The question here is at which pressure the band gap of HfSnO3 (cubic perovskite) reaches 3.312 eV, to within 0.004 eV. We answer it with PBE0@PBE calculations in GPAW. Keep in mind that a different method, PBEsol, was used to relax the crystal structures before these calculations were done. The available settings are 0, 3, 6 and 12 GPa. Any answer therefore has to be one of these values.

The first run, at 3 GPa, gives 3.370 eV. The value is above the target. With only one point we cannot yet say in which direction to move, so we try 12 GPa next and get 3.312 eV. The value is within the tolerance, which completes the search after two runs.